## Memo: biaxial strain in the (001) plane needed to reach a target mean nearest-neighbour distance for Lu2SiO5 (P2_1/c)

This memo reports a search for the biaxial strain in the (001) plane at which Lu2SiO5 (P2_1/c) has a mean nearest-neighbour distance of 1.8349 Å, to within 0.0002 Å. All runs use PET-OMat-S in UPET 0.3.1. Only the following settings can be checked: -2.25, -1.5, -0.75 and 0 %.

At -0.75 %, the starting point, the result is 1.8404 Å.

So far the value is too high, and stretching a crystal usually moves its atoms apart. On that basis -2.25 % is next. Outcome: 1.8348 Å.

That is within tolerance of the target, so the search stops here.

Between the runs, interpolation puts exactly 1.8349 Å at about -2.223 %.